We want to find the share of Sb replaced by P at which the band gap of Al4SbAs3 (Pmm2) reaches 1.23 eV, within 0.02 eV. To answer this, we run calculations with MS2 in VASP. The crystal structures come from an earlier relaxation with PBE. Only the settings 0, 33.3, 66.7 and 100 % are open to us for calculations.

The search starts at 100 %, where the result is 1.70 eV. I start at one end of the range, and the result is too high. This leaves settings on one side only. With 66.7 %, the value becomes 1.62 eV.

We keep the direction of the last step and go further, to 0 %, where we get 1.23 eV. We reach the target at 0 %, with a result of 1.23 eV, after three runs.